Sought: the pressure at which YNbO4 (P2_1) has a lattice parameter b of 5.153 Å, within 0.001 Å. Calculations with PBEsol in Quantum ESPRESSO. Calculations can be run at 0, 1.5, 3 and 6 GPa and at no other settings.

Starting at 3 GPa, the result is 5.164 Å. The result is too high, and pressure usually shortens the lattice parameters. The search therefore continues with 6 GPa, giving 5.153 Å. The search is complete after two runs, as this result lies within tolerance.